**A target effective hole mass among crystals that contain germanium**

For 12 crystals that contain germanium, the effective hole mass is calculated with PBE in ABINIT 10.8.3, candidate by candidate, until one reaches 0.965 mₑ within 0.100 mₑ. Earlier calculations give the band gap of each candidate, listed below.

| candidate | band gap (eV) |
|---|---|
| TiNiGe (half-Heusler) | 0.63 |
| SiGeSn2O8 (Imm2) | 1.44 |
| Si5GeC6 (P3m1) | 1.76 |
| ZrSi3GeSnN8 (Pm) | 1.91 |
| ZrTiGe2O6 (P4mm) | 1.71 |
| CaMgGe (half-Heusler) | 0.71 |
| SiGe (wurtzite) | 0.38 |
| Li2In2SiGe3O12 (P1) | 2.69 |
| ZrGeO4 (Cmmm) | 1.30 |
| Ca3Ga3Ge2SnH3 (R3) | 0.43 |
| GeSnO4 (P-42_1m) | 0.70 |
| Al2Ga2GeO8 (Cm) | 2.76 |

In crystals that contain germanium, the effective hole mass is mostly larger when the band gap is larger, as earlier results show. The search uses this trend to pick candidates.

The first candidate is SiGe, with an effective hole mass of 0.152 mₑ.

With the value too low, ZrGeO4 follows, with a larger band gap of 1.30 eV. It yields 1.796 mₑ.

The linear estimate from the last two results is a band gap of about 0.83 eV. The closest remaining candidate is CaMgGe, with 0.71 eV. It gives 1.014 mₑ.

This crystal is the one that was looked for, and the search ends after three runs.